## Selecting one of the crystals of space group R3m by its longitudinal speed of sound

We search 8 crystals of space group R3m for a longitudinal speed of sound of 6.1 km/s, within 0.1 km/s. Each candidate is calculated in turn with PBEsol in ABINIT. For each candidate, the volume per atom from earlier calculations is shown in the table.

```
candidate	volume per atom (Å³)
Al3InSb3As	28.75
AlBAsN	12.35
GaBP2	15.68
KNbO3	12.82
InBSbP	21.51
LiHO	7.50
Al4AsP3	21.08
Zn2BeS3	17.51
```

Earlier results for crystals of space group R3m show that those with a larger volume per atom mostly have a lower longitudinal speed of sound. This guides the choice.

A first calculation on GaBP2 gives 7.6 km/s.

Too high. Next is InBSbP, whose volume per atom is larger at 21.51 Å³. The result is 5.1 km/s.

A linear estimate from the last two results gives a volume per atom of about 19.18 Å³. The closest remaining candidate is Zn2BeS3 (17.51 Å³), which gives 6.1 km/s.

This crystal is the one that was looked for.